Screening crystals that contain oxygen for a given minimum direct gap

The task is to find, among 13 crystals that contain oxygen, a crystal whose minimum direct gap is 3.86 eV within 0.20 eV. Calculations with revPBE+D3(BJ) in Quantum ESPRESSO 7.5 treat one candidate after another. All structures were taken after a relaxation with PBEsol. The candidates and their known mean atomic masses are as follows.

```
candidate,structure,mean atomic mass (u)
Zn2Al3GaO8,Cm,29
Zn2Al3InO8,Cm,32
GaInO3,R-3,47
MgZnO2,Ima2,30
Ba2HgO3,C2/c,87
Na2Li2SeO,R-3m,26
BAsO4,I-4,25
SiO2,P3_221,20
NaAgO,I4/mmm,49
SiO2,P3_121,20
NaHO,Pbcm,13
SiO2,rutile,20
GeO2,P3_221,35
```

The choice of candidate follows a pattern seen earlier for crystals that contain oxygen. Where the mean atomic mass is higher, the minimum direct gap is mostly smaller.

For SiO2 (rutile), calculated first, the result is 5.50 eV. This is too high, so a crystal with a higher mean atomic mass is next: GeO2, with 35 u. It gives 3.67 eV. Its value matches the target of 3.86 eV within the tolerance, so this is the crystal the search looked for.